This section finds the pressure at which the volume per atom of Mg2Ge (antifluorite) comes to 21.9 Å³, within 0.1 Å³, using calculations with PBE in the unnamed code. Calculations are available only at -1, 0, 0.3 and 3 GPa.

The calculation at 0 GPa, the first in the series, gives 22.1 Å³. The value found up to this point is too high. Pressure lowers the volume per atom, so the search moves to 3 GPa, where the result is 20.9 Å³. By a linear estimate from the last two runs, the target lies at about 0.50 GPa. The closest setting that can be used is 0.3 GPa, and it gives 21.9 Å³. The target is reached within the tolerance, and the search finishes here.

The following table gives every run mentioned above, listed in the order they were made.

```
pressure (GPa)	volume per atom (Å³)
0	22.1
3	20.9
0.3	21.9
```